### Pressure needed for KLaHf2O6 (Fm-3m) to reach a target minimum direct gap

The task was to find the pressure at which the minimum direct gap of KLaHf2O6 (Fm-3m) reached 3.349 eV, within 0.010 eV. This was determined with r2SCAN calculations in the unnamed plane-wave code. Runs were possible only at 0, 3, 6, 9 and 12 GPa.

A first calculation at 0 GPa returned 3.232 eV. The initial setting was at one end of the range, and the result was too low. All remaining candidates lay on one side of it. The next run used 6 GPa and gave 3.376 eV. Since the results at 0 GPa and 6 GPa bracketed the target, the next run was at 3 GPa, between them. This gave 3.307 eV. The search was closed with no setting inside the tolerance. Results for 3 GPa and 6 GPa, which were neighbours in the available set, lay on either side of 3.349 eV. 6 GPa gave the closer value, 3.376 eV. A straight-line fit between them reached the target at approximately 4.8 GPa.